**Looking through crystals that contain lutetium for a given maximum zone-centre phonon frequency without LO shift**

We have 10 crystals that contain lutetium and want one whose maximum zone-centre phonon frequency without LO shift is 739 cm⁻¹, give or take 20 cm⁻¹. We calculate the maximum zone-centre phonon frequency without LO shift for one candidate after another with PBE in VASP 6.6.1.

Here is the volume per atom for each candidate, taken from earlier calculations.

```
candidate              volume per atom (Å³)
LuAlGa2O6 (R3)                        10.54
LuNbO4 (P2_1)                         11.79
LuYGaN3 (Imm2)                        12.84
LuAuSn (half-Heusler)                 24.62
Lu2BeP2S (P-6m2)                      23.87
CaLu2S4 (spinel)                      25.95
LuAl2BiO6 (P4/mmm)                    10.43
CsLuS2 (R-3m)                         28.30
RbLuS2 (R-3m)                         26.62
La2LuScO6 (P4/mmm)                    14.32
```

If we look at earlier results for crystals that contain lutetium, a larger volume per atom mostly comes with a lower maximum zone-centre phonon frequency without LO shift. We choose the next candidate with that in mind. First up is LuAl2BiO6. It comes out at 777 cm⁻¹. That lands too high. We choose LuNbO4, which has a larger volume per atom of 11.79 Å³, and get 742 cm⁻¹. So this is the crystal we are looking for, and we stop after two runs.